Adjusting strain along [100] under uniaxial stress to reach a chosen density in LaYCu2Sb4 (P4mm)

The question was at which strain along [100] under uniaxial stress the density of LaYCu2Sb4 (P4mm) came to 7.63 g/cm³, within 0.01 g/cm³. This was answered by PBEsol calculations in VASP. We could run the calculations at -2.4, -1.2, 0, +1.2 and +2.4 %, and at no other settings.

The series began at 0 %, with a result of 7.60 g/cm³.

The value so far was too low. Since stretching a crystal usually lowers its density, the next run used -2.4 %, on the side this pointed to, and gave 7.66 g/cm³.

From a straight line through the last two points, the target lay at about -1.2 %. At -1.2 %, the nearest available setting, the result was 7.63 g/cm³.

The search ended here, since the result was inside the tolerance. Total: three runs.